The question is which of 13 crystals that contain gallium has a band gap of 1.349 eV, within 0.100 eV. The band gap is calculated for one candidate at a time with LDA in CP2K 2026.2. For each candidate, the table below gives the volume per atom obtained in previous calculations.

```
candidate            volume per atom (Å³)
GaIn3Sb2As2 (Fmm2)                   29.1
Ga3InAsP3 (Cm)                       21.6
Sc2Al6Ga3InP12 (P1)                  21.1
Ga6Se7 (P2_1/m)                      20.7
GaIn3SbAs3 (Amm2)                    27.8
Ga4BiSb3 (Pmm2)                      28.5
AlGaO3 (C2/m)                         9.8
Ga5InN6 (Cm)                         11.8
AlGaInN3 (Cm)                        12.1
AlGa5In2As8 (Cm)                     23.5
AlGaIn2AsN3 (Pm)                     15.3
AlGaO3 (R-3)                          8.9
Ga3InSb2As2 (Pm)                     26.3
```

The selection relies on a trend found earlier for crystals that contain gallium: a larger volume per atom mostly accompanies a smaller band gap.

1. Starting with Ga4BiSb3, one obtains 0.000 eV.
2. The value lies below the target. Choosing a smaller volume per atom, the next candidate is Ga3InAsP3 at 21.6 Å³, giving 0.718 eV.
3. The last two results, connected by a straight line, point to a volume per atom of about 15.5 Å³. The next candidate is therefore AlGaIn2AsN3, whose volume per atom of 15.3 Å³ is closest. Its result is 0.000 eV.
4. Contrary to expectation, the calculation for AlGaIn2AsN3 moves the result away from the target. The volume per atom is therefore not decisive by itself. The search is continued. Since the value is too low, the search moves to a smaller volume per atom and takes AlGaO3 (R-3) (8.9 Å³), which yields 4.172 eV.
5. A linear estimate from the last two results puts the target near a volume per atom of 13.2 Å³. The closest remaining candidate is AlGaInN3, with 12.1 Å³, which yields 1.427 eV.

The crystal thus meets the target of 1.349 eV, and no further candidate is examined.